## Finding the biaxial strain in the (001) plane at which Si3Sn2 (Cm) has a desired volume per atom

This study addressed the biaxial strain in the (001) plane required for a volume per atom of 26.28 Å³ in Si3Sn2 (Cm), within 0.03 Å³. The volume per atom was calculated with SevenNet-0 using SevenNet 0.13.0. Only the settings -1, 0, +1 and +2 % were available for the calculations.

The first run, at 0 %, gave 25.87 Å³. Because stretching a crystal usually gives it more volume and the last result was too low, the search proceeded to +2 %. This run gave 26.29 Å³.

With this value within the tolerance, the search ended. Interpolating between the runs gave about +1.95 % as the setting for exactly 26.28 Å³.